This search looked for a crystal among 13 films that contain cadmium whose ionisation energy was 5.81 eV to within 0.05 eV. Each candidate was calculated separately with r2SCAN in GPAW 26.7.0.

Earlier calculations had already given band gap for every candidate. These values are listed below.

| candidate | crystal structure | film | band gap (eV) |
|---|---|---|---|
| Cd2PCl(11-20) | R3m | 8.6 Å | 1.3 |
| CdSnAs2(110) | I-42d | 8.7 Å | 0.9 |
| CdHg4S5(100) | Imm2 | 8.3 Å | 1.2 |
| MgCdSeS(11-20) | P3m1 | 6.3 Å | 2.9 |
| Zn2CdO3(100) | Cmc2_1 | 10.1 Å | 1.2 |
| ZnCdTe2(100) | Pmn2_1 | 9.0 Å | 2.3 |
| CdO(110) | zinc blende | 5.4 Å | 1.0 |
| CdS(10-10) | wurtzite | 10.7 Å | 1.8 |
| MgCd2S3(100) | Pmn2_1 | 4.1 Å | 2.9 |
| Cd3TeSe2(110) | Cmc2_1 | 13.0 Å | 1.6 |
| MgCdSe2(11-20) | R-3m | 7.9 Å | 1.0 |
| Cd3SeS2(010) | Imm2 | 6.3 Å | 1.9 |
| ZnCdO2(11-20) | P3m1 | 8.4 Å | 1.0 |

Among films that contain cadmium, a larger band gap had mostly gone with a higher ionisation energy in earlier results, and the choice was guided by this.

1. The search began with Cd3SeS2(010), whose ionisation energy came out as 5.88 eV.
2. Being too high, the value called for a crystal with a smaller band gap. Cd3TeSe2(110), at 1.6 eV, was chosen and gave 5.84 eV.

This crystal was within the tolerance of the target, and the search ended after two runs.